### Screening of crystals that contain indium for a chosen effective electron mass

Among 16 crystals that contain indium, one with an effective electron mass of 0.39 mₑ, within 0.02 mₑ, was sought by calculating candidates in sequence with VASP and r2SCAN. I list below the band gap of the candidates, as known from earlier calculations.

```
candidate             band gap (eV)
Al2GaInO6 (R3)                 3.96
InF3 (ReO3 type)               4.85
Al2InP2N (Imm2)                1.33
In2Sn3O6 (I4/mmm)              0.40
GaInCd4Ag2Se8 (Amm2)           0.73
In2Cu2TeS3 (C2)                0.36
AlGaIn3As3P2 (Cm)              0.87
ScGa2InN4 (P2/m)               1.28
Sc4InBN6 (P3m1)                1.10
AlIn4As5 (I-4m2)               0.48
YAl4InN6 (Cm)                  2.82
Al3In2Sb5 (Imm2)               1.03
GaInH6N2F6 (Cm)                5.59
ZnIn2Se4 (I-4)                 1.49
AlGaInSbAs2 (Pm)               0.32
In2Si2O7 (C2/m)                3.60
```

In earlier results for crystals that contain indium, those with a larger band gap mostly had a larger effective electron mass. I relied on this when choosing the next candidate. A first calculation for GaInH6N2F6 gave 0.55 mₑ. To bring the value down, I chose In2Si2O7, whose band gap is smaller at 3.60 eV. Its result was 0.38 mₑ. Its value matches the target of 0.39 mₑ within the tolerance, so this is the crystal I was looking for.